The question is which pressure gives Ti2N (I4_1/amd) a density of 4.89 g/cm³, allowing a deviation of 0.01 g/cm³. I answer it with CP2K 2026.2, at the PBE level. I can only run calculations at the following settings: 0, 2.5, 5 and 7.5 GPa.

The first run, at 0 GPa, gives 4.76 g/cm³.

I next try 5 GPa, because the current value is too low and pressure raises the density. The run gives 4.89 g/cm³. This is within the tolerance, so I stop here.